## Selection of a crystal with a given volume per atom from crystals of space group P-3m1

The question is which of 12 crystals of space group P-3m1 has a volume per atom of 12.69 Å³, within 0.60 Å³. The volume per atom is calculated for one candidate at a time with PBE in VASP 6.6.1.

Known values of mean atomic mass for all candidates are given in the following table.

| candidate | mean atomic mass (u) |
|---|---|
| Na6HF5 | 19.5 |
| Ti3AlB3 | 29.0 |
| MgNi5Te6 | 90.3 |
| Pt2Se3 | 125.4 |
| Ti2SiGe2 | 53.8 |
| B2C | 11.2 |
| Zr2H3 | 37.1 |
| Bi2Se5 | 116.1 |
| Ca2Al2O | 30.0 |
| Pb4H | 166.0 |
| Hf5H2 | 127.8 |
| LiHf2O2 | 79.2 |

Among crystals of space group P-3m1, a higher mean atomic mass has mostly been found together with a larger volume per atom in earlier results. The choice of the next candidate was guided by this.

Pt2Se3 is calculated first, and its volume per atom comes out as 21.48 Å³. With the result above the target, Ti2SiGe2 is calculated next, as its mean atomic mass of 53.8 u is lower. This yields 16.52 Å³. The result is above the target. Ti3AlB3, whose mean atomic mass is lower (29.0 u), is calculated next, and 11.81 Å³ is obtained. Fitting a straight line to the last two results gives a mean atomic mass of about 33.6 u. So Zr2H3 is next, at 37.1 u. Its result is 12.72 Å³. The search is complete at this point. The crystal sought is this one, found after four runs.